For FeP2 (Pnnm), we search for the biaxial strain in the (001) plane that gives a mean nearest-neighbour distance of 2.2765 Å within 0.0030 Å, calculating each setting with PBEsol in VASP. Keep in mind that calculations are available only at 0, +1.5, +3 and +4.5 %, so the answer has to be one of these settings.

Starting at 0 %, we find 2.2151 Å. So far the result is too low. Recall that stretching a crystal usually moves its atoms apart. Following that, we try +3 % next and obtain 2.2626 Å.

A linear estimate from the last two points puts the target near +3.9 %. We take the closest setting, +4.5 %, and obtain 2.2779 Å. This meets the target of 2.2765 Å within the tolerance, so no further runs are needed.